Search over share of Ge replaced by Si for a chosen density of ZnGeAs2 (Ama2)

This section looks for the share of Ge replaced by Si that gives ZnGeAs2 (Ama2) a density of 5.133 g/cm³, within 0.030 g/cm³. All runs use PBEsol in GPAW. Calculations are available only at 0, 25, 50, 75 and 100 %.

The first run is at 0 %. It gives 5.305 g/cm³.

The first run used an extreme setting. Its value was too high. Only settings on one side remain. The next run uses 25 %. It gives 5.154 g/cm³.

This value is close enough to the target. The search is complete.